Calculations with r2SCAN in Quantum ESPRESSO 7.5 were used to find the biaxial strain in the (0001) plane at which the minimum direct gap of Mg3P2 (P-3m1) is 2.26 eV, within 0.02 eV. All calculations use structures relaxed previously with PBEsol. The setting can only take the values -1, -0.5, 0, +0.5 and +1 %.

Starting at 0 % gives 2.42 eV.
Above the target, and one run cannot tell which way to move. At -1 %: 2.60 eV.
From a linear estimate the target lies at about +0.89 %, so next is +1 %, the closest available. It gives 2.25 eV.
This meets the target within the tolerance. Total: three runs.